Adjusting the biaxial strain in the (001) plane to set the volume per atom of InSb (zinc blende)

The target is a volume per atom of 35.8 Å³ for InSb (zinc blende), with a tolerance of 0.1 Å³. We vary the biaxial strain in the (001) plane and calculate each setting with r2SCAN in VASP 6.6.1. We can run the calculation at -1.5, 0, +1.5 and +3 %, and at no other setting.

We start at 0 % and obtain 35.3 Å³.

The result so far is too low, and stretching a crystal usually gives it more volume. On that basis the search continues with +1.5 %, which returns 35.7 Å³. With this result inside the tolerance, the search is complete. It took two runs in total.